Biaxial strain in the (0001) plane as a means of setting the mean nearest-neighbour distance of LuYSe2F2 (R-3m)

The question addressed here is what biaxial strain in the (0001) plane gives LuYSe2F2 (R-3m) a mean nearest-neighbour distance of 2.575 Å, allowing a deviation of 0.002 Å. It is answered by calculations with r2SCAN+D3(BJ) in the unnamed code. Results can be obtained at -1.6, -0.8, 0, +0.8 and +1.6 %, but not at intermediate or further settings.

A first calculation at 0 % gives a value of 2.555 Å. The result up to this point is too low. Given that stretching a crystal usually moves its atoms apart, the setting +1.6 % is taken next, and it gives 2.576 Å. This result is close enough to the target, within the stated tolerance, and the search ends at this point. By interpolation between the calculated points, the value 2.575 Å corresponds to approximately +1.524 %.